# Setting the volume per atom of Hf5NbN6 (C2/m) through the strain along [100] under uniaxial stress

This section determines, by calculation with MACE-MPA-0 in MACE, the strain along [100] under uniaxial stress that gives Hf5NbN6 (C2/m) a volume per atom of 11.489 Å³ to within 0.009 Å³. At settings other than -2, -1, 0, +1 and +2 %, no runs could be done.

Starting at 0 %, one obtains 11.571 Å³. It is known that stretching a crystal usually gives it more volume. With the current value too high, the search therefore moves to -1 %, where the result is 11.529 Å³.

A straight line through the last two runs reaches the target at about -2.0 %. The nearest available setting is -2 %, which gives 11.489 Å³. The result therefore agrees with the target of 11.489 Å³ within the tolerance, and no further run is needed.